At what biaxial strain in the (10-10) plane does the static permittivity of Al2O3 (R-3c) come to 10.8, within a tolerance of 0.1? This is settled by calculations at the PBEsol level in VASP. Calculations are, however, available only at 0, +0.75, +1.5 and +2.25 %, so the answer must be drawn from these settings alone.

At 0 %, the calculation yields 10.2.
At the extreme setting tried first, the value came out too low. This leaves only the settings on one side of it, and of these +1.5 % is the next to be tried, yielding 10.8.
With the target met to within the tolerance, nothing further is required.